Wanted is the strain along [010] under uniaxial stress at which the minimum direct gap of MgSiO3 (Cmcm) comes to 4.744 eV, give or take 0.010 eV. The answer comes from calculations with PBEsol in the unnamed code. Runs are possible only at -1, 0, +1 and +2 %.

The first run is at 0 % and gives 4.950 eV. The value is above the target. With one point the direction is unknown. A second run at −1 % gives 5.040 eV. A straight line through the last two runs reaches the target near +2.3 %. The nearest available setting is +2 %, which gives 4.747 eV. This meets the target of 4.744 eV. The search took three runs.